### Locating a crystal with a chosen ionisation energy among films with (11-20) faces

The question is which of 12 films with (11-20) faces has an ionisation energy of 6.3 eV, within 0.1 eV. We calculate the ionisation energy for one candidate at a time, with AM05 in SIESTA 5.4.2. The crystal structures had been relaxed with PBE before these calculations.

We begin from values obtained in earlier calculations. The band gap of each candidate is shown below.

<table>
<tr><th>candidate</th><th>crystal structure</th><th>film</th><th>band gap (eV)</th></tr>
<tr><td>CsMgCl3(11-20)</td><td>P6_3/mmc</td><td>7.4 Å</td><td>5.37</td></tr>
<tr><td>AlAuO2(11-20)</td><td>P6_3/mmc</td><td>5.9 Å</td><td>1.20</td></tr>
<tr><td>GaInSb2(11-20)</td><td>R3m</td><td>9.1 Å</td><td>0.72</td></tr>
<tr><td>Ga2InSbAs2(11-20)</td><td>P3m1</td><td>8.6 Å</td><td>0.98</td></tr>
<tr><td>AlGaSbAs(11-20)</td><td>R3m</td><td>6.4 Å</td><td>0.18</td></tr>
<tr><td>Al4SbAs2P(11-20)</td><td>R3m</td><td>8.2 Å</td><td>0.94</td></tr>
<tr><td>Al3AsP2(11-20)</td><td>P3m1</td><td>9.9 Å</td><td>0.86</td></tr>
<tr><td>CdZnS2(11-20)</td><td>P3m1</td><td>8.0 Å</td><td>2.33</td></tr>
<tr><td>Ga3B2SbAs4(11-20)</td><td>R3m</td><td>7.7 Å</td><td>0.92</td></tr>
<tr><td>Si(11-20)</td><td>R-3</td><td>16.5 Å, H-capped</td><td>0.24</td></tr>
<tr><td>GaSe(11-20)</td><td>NiAs type</td><td>7.7 Å</td><td>0.78</td></tr>
<tr><td>AlH3(11-20)</td><td>R-3c</td><td>11.2 Å</td><td>1.47</td></tr>
</table>

To guide the choice, we rely on a trend seen in earlier results for films with (11-20) faces: where the band gap is larger, the ionisation energy is mostly higher as well.

We start with GaInSb2(11-20) and obtain an ionisation energy of 4.5 eV.

Too low. The next candidate should have a larger band gap, so we take CsMgCl3(11-20), whose band gap is 5.37 eV. Result: 6.6 eV.

The value exceeds the target. A candidate with a smaller band gap is AlH3(11-20) (1.47 eV), and its result is 6.3 eV.

This value matches the target of 6.3 eV, so the crystal is the one sought, and we stop here.